Our goal is a Young's modulus of 74.75 GPa, within 6.00 GPa, among 11 crystals that contain aluminium. We run SevenNet-0 in SevenNet 0.13.0 on one candidate at a time. Here are the formation energies of the candidates, all from earlier calculations.

| candidate | formation energy (eV/atom) |
|---|---|
| ThAlRh (P-62m) | −0.944 |
| AlGa9In2N12 (Cm) | −0.468 |
| AlIn4AsP4 (Cm) | −0.293 |
| ScAlIn2O6 (R3) | −2.398 |
| Zr3AlIn2 (P4/mmm) | −0.403 |
| TiAlO3 (R3c) | −2.870 |
| Sc2AlGaO6 (P-6m2) | −3.018 |
| AlP (zinc blende) | −0.654 |
| YAlInN3 (Cm) | −0.910 |
| Al5InAs6 (Pmm2) | −0.451 |
| Al4Ni2IrRu (R-3m) | −0.792 |

Among crystals that contain aluminium, a higher formation energy mostly goes with a lower Young's modulus, according to earlier results. That helps us decide which candidate to try.

First we calculate ScAlIn2O6 and get 184.45 GPa. That is too high, so we move to a crystal with a higher formation energy: AlP, at −0.654 eV/atom. It gives 82.26 GPa. A linear estimate from the last two results points to a formation energy of roughly −0.526 eV/atom. The closest candidate left is AlGa9In2N12, at −0.468 eV/atom, which gives 210.07 GPa. The result for AlGa9In2N12 breaks the rule of thumb, a reminder that the formation energy is not the only factor. The search continues. We are above the target. The next crystal, Zr3AlIn2, has a higher formation energy (−0.403 eV/atom) and gives 55.60 GPa. We are below the target. The next crystal, Al5InAs6, has a lower formation energy (−0.451 eV/atom) and gives 76.28 GPa. This is the one we were looking for, found after five runs.